The task is to find the strain along [010] under uniaxial stress at which SiO2 (C222_1) has a minimum direct gap of 5.811 eV. A result within 0.005 eV counts. We use revPBE in VASP. All structures had already been relaxed with PBEsol. The calculations here used those structures. The answer must come from the settings we can actually run. Those are 0, +1.5, +3 and +4.5 %, and only those.

The first run is at +3 %. It gives 5.785 eV. The value is below the target. With a single point we cannot yet see the direction. We try 0 %. The result is 5.850 eV.

A linear estimate gives about +1.8 %. We pick +1.5 %, the closest available setting. The run gives 5.814 eV. That is within the tolerance, so the search ends.

All runs are collected in the following table. They appear in the order in which they were done.

| strain (%) | minimum direct gap (eV) |
|---|---|
| 3 | 5.785 |
| 0 | 5.850 |
| 1.5 | 5.814 |